Goal: an entropy at 298 K of 32.35 J/(K·mol of atoms) for LiZnAs (half-Heusler), within 0.20 J/(K·mol of atoms), by tuning the share of Zn replaced by Cd. Calculations: PBEsol in VASP. For this, I am restricted to runs at 0, 25, 50, 75 and 100 %.

Run 1 at 25 %: 31.04 J/(K·mol of atoms). That falls short of the target. I needed a second point to see the direction and took 75 %: 33.36 J/(K·mol of atoms). The linear estimate from the last two runs is about 53 %. I used 50 %, the closest setting, and got 32.26 J/(K·mol of atoms). That matches 32.35 J/(K·mol of atoms) within tolerance. Done.

Here are all the runs described above, in the order I made them.

| share replaced (%) | entropy at 298 K (J/(K·mol of atoms)) |
|---|---|
| 25 | 31.04 |
| 75 | 33.36 |
| 50 | 32.26 |